This entry records the search for a crystal, among 15 crystals of space group P4/mmm, with a formation energy of -3.62 eV/atom, within 0.10 eV/atom. The formation energy is calculated with r2SCAN+D3(BJ)-ATM in the unnamed code, one candidate at a time.

The mean nearest-neighbour distance of each candidate is known from earlier calculations and is listed below.

| candidate | mean nearest-neighbour distance (Å) |
|---|---|
| ZrTiC2 | 2.26 |
| Ba2NbAlO6 | 2.13 |
| Pt8Si3Ge | 2.47 |
| NbV3N4 | 2.03 |
| SrCaO2 | 2.49 |
| K3Ta2NbS9 | 2.61 |
| KLaHf2O6 | 2.21 |
| ZrNbCN | 2.25 |
| LaLuAl2O6 | 2.00 |
| La6MgAl | 3.51 |
| Ba2NbBiO6 | 2.25 |
| NbMo3N4 | 2.15 |
| SrAgO2 | 2.24 |
| HfTiO4 | 2.12 |
| TiAl2Ag | 2.80 |

Earlier results for crystals of space group P4/mmm show that those with a larger mean nearest-neighbour distance mostly have a higher formation energy. This trend guides the choice of the next candidate.

1. The search begins with SrAgO2, for which the calculated formation energy is -1.70 eV/atom.
2. Too high, so LaLuAl2O6 is tried next, with a smaller mean nearest-neighbour distance of 2.00 Å. Its result is -3.55 eV/atom.

The deviation from the target is within the tolerance, which identifies this crystal as the one sought.